Search over share of In replaced by Ga for the formation energy of ScIn3O6 (R3)

Sought: the share of In replaced by Ga that gives ScIn3O6 (R3) a formation energy of -2.33 eV/atom ± 0.01 eV/atom. Method: PBEsol. Program: Quantum ESPRESSO 7.5. Calculations are available only at 0, 33.3, 66.7 and 100 %.

At 66.7 %, the calculation yields -2.26 eV/atom. The value exceeds the target. One run does not show which way to go, so the next is at 0 %, giving -2.14 eV/atom. Wrong direction. Reversing to 100 % yields -2.33 eV/atom. This is within the tolerance of the target, and the search ends.